### The pressure at which BaLaSn2O6 (R32) reaches a target density

We look for the pressure that brings the density of BaLaSn2O6 (R32) to 7.4 g/cm³ within 0.1 g/cm³, calculating with CHGNet 0.3.0 in the chgnet package. The possible settings for a run are limited to 0, 3, 6 and 12 GPa, so the answer has to be found among these values.

Starting at 0 GPa, the result is 6.8 g/cm³. So far the result is too low. It is known that pressure raises the density. The search therefore continues with 6 GPa, and the calculation returns 7.2 g/cm³. The last step went the right way but not far enough, so the next run is at 12 GPa, further on. It gives 7.4 g/cm³. The result lies close enough to the target of 7.4 g/cm³, and the search stops after three runs.